Adjustment of share of Ti replaced by Zr to set the lattice parameter a of HfTi3Si3Ge (Pm)

Problem: find the share of Ti replaced by Zr at which the lattice parameter a of HfTi3Si3Ge (Pm) reaches 5.08 Å within 0.01 Å. The lattice parameter a is calculated with r2SCAN in the unnamed plane-wave code. Runs can be performed at 0, 33.3, 66.7 and 100 %, and at no other setting.

The search begins at 100 %, where the value obtained is 5.32 Å.

With 66.7 %, the next run gives 5.25 Å. This setting was chosen because the first run, made at the outermost available setting, gave a value above the target, which leaves settings on one side only.

The last step moved in the right direction but not far enough, so the next run is at 33.3 %, further on. It gives 5.17 Å.

The previous step did not go far enough, so the setting is moved on in the same direction, to 0 %. This gives 5.08 Å.

With this result the target of 5.08 Å is reached within the tolerance, and the search stops.